This search looked for the pressure that brought the volume per atom of GaInHgSe4 (Aem2) to 26.17 Å³, within 0.07 Å³, using PBEsol calculations in GPAW. No runs were possible at settings other than 0, 0.5, 1 and 2 GPa.

At 2 GPa, the first result was 25.24 Å³. The last value was too low. The next setting, 1 GPa, was taken from the side indicated by the fact that pressure lowers the volume per atom, and the run gave 25.83 Å³. A linear estimate from the last two runs put the target at about 0.42 GPa, so the next run was at 0.5 GPa, the closest setting available. It gave 26.17 Å³. The result matched the target of 26.17 Å³ within the tolerance, and no further runs were made.